Calculations with LDA in CP2K were used to determine at which biaxial strain in the (0001) plane the strain normal to the plane of Cu2AgSn (P-6m2) came to 1.4 %, within 0.1 %. Only the settings -1.6, -0.8, +0.8 and +1.6 % were available for the runs.

A first run was made at +0.8 % and gave −0.7 %. At this stage the result was too low. It is known that a crystal that is stretched in a plane usually gets thinner across it, so the search moved to −0.8 %. There the value was 0.7 %.

A straight line through the last two runs reached the target at about −1.60 %. The nearest available setting was −1.6 %, which gave 1.4 %. That value was close enough to 1.4 %, and no further runs were made. In total the search took three runs.